# Tuning the band gap of MgO (rock salt) by adjusting the strain along [110] under uniaxial stress

Our target is a band gap of 4.488 eV for MgO (rock salt), within 0.008 eV, and the setting to vary is the strain along [110] under uniaxial stress. Each run is a PBE calculation in VASP 6.6.1. Only certain settings are open to the calculations here, namely -1.5, -0.75, 0, +0.75 and +1.5 %.

The first run, at -1.5 %, gives 4.526 eV.
The search began at an extreme setting, and the result came out too high. That leaves settings on one side only. Trying 0 % next gives 4.490 eV.
That is within the tolerance, so the search stops here.